### Identifying a crystal with a specified Debye temperature among crystals that contain carbon

We sought the crystal among 12 crystals that contain carbon whose Debye temperature is 459.2 K, within 10.0 K. The Debye temperature was calculated for one candidate at a time with MACE-MPA-0 in MACE. The table below lists the volume per atom of each candidate, taken from earlier calculations.

```
candidate    structure  volume per atom (Å³)
HfVC              P3m1                 13.49
TiWC              P3m1                 12.38
Ti2Mo2CN3         Imm2                 10.05
Ti4C3N           Pm-3m                 10.02
Ti5Mo2C3N4          Cm                  9.87
HfNb2CN2         P-3m1                 11.37
ScCo3C           Pm-3m                 10.90
Ta3Nb4VC2N6         Cm                 10.87
Ti3AlC           Pm-3m                 14.33
TaNbVC3           P3m1                 10.61
Ta2Cr2CN3         C2/m                  9.46
Hf3TiC4           Cmmm                 12.07
```

For crystals that contain carbon, earlier results indicate that the Debye temperature is mostly lower where the volume per atom is larger. The choice of candidates follows this trend.

The first candidate was Hf3TiC4, with a Debye temperature of 610.2 K. The last result exceeded the target. We therefore moved to a larger volume per atom and calculated HfVC (13.49 Å³), obtaining 354.3 K. The last two results define a straight line that reaches the target at a volume per atom of about 12.91 Å³. The nearest remaining candidate, TiWC with 12.38 Å³, gave 459.4 K. It is therefore the crystal that was looked for. The search required three runs.